# Tuning the volume per atom of Sr2ZrTiO6 (P4/mcc) by biaxial strain in the (001) plane

At which biaxial strain in the (001) plane does the volume per atom of Sr2ZrTiO6 (P4/mcc) reach 13.633 Å³, within 0.040 Å³? optB88-vdW calculations in SIESTA 5.4.2 are used to find out. Calculations are available only at 0, +1, +2 and +3 %.

The search begins at 0 %, with a result of 13.175 Å³. The current value is too low. It is known that stretching a crystal usually gives it more volume. Accordingly, +1 % comes next and yields 13.363 Å³. By a linear estimate, the target lies at about +2.4 %. The next run uses +2 %, the nearest available, and gives 13.555 Å³. The change was in the right direction but too small, so the next run is at +3 %. It gives 13.752 Å³. Neither +2 % nor +3 % gives a result within the tolerance, although the target of 13.633 Å³ lies between them and no setting exists in between. The best is +2 %, with 13.555 Å³. A straight line through both results meets the target at roughly +2.4 %.